Selection from crystals with the spinel structure that contain sulfur for a given band gap

9 crystals with the spinel structure that contain sulfur are candidates. Target band gap: 2.009 eV, within 0.020 eV. Each is calculated in turn with HSE06 in VASP 6.6.1. Before these runs, each structure was relaxed with PBE.

Mean atomic mass, already known, for each candidate:

| candidate | mean atomic mass (u) |
|---|---|
| La2CdS4 | 74.1 |
| Sc2CdS4 | 47.2 |
| Y2CdS4 | 59.8 |
| Sc2MnS4 | 39.0 |
| Lu2CdS4 | 84.4 |
| MgIn2S4 | 54.6 |
| ZnCo2S4 | 44.5 |
| Co2CuS4 | 44.2 |
| ZnIn2S4 | 60.5 |

Among crystals with the spinel structure that contain sulfur, a higher mean atomic mass has mostly gone with a larger band gap in earlier results. The choice follows this.

1. Run 1 is Co2CuS4, with band gap at 0.000 eV.
2. The result is too low, so Lu2CdS4 follows, its mean atomic mass higher at 84.4 u. Result 2.216 eV.
3. This is too high, so a crystal with a lower mean atomic mass is taken next: La2CdS4, whose mean atomic mass is 74.1 u. It gives 2.026 eV.

It is within tolerance, so this is the crystal sought.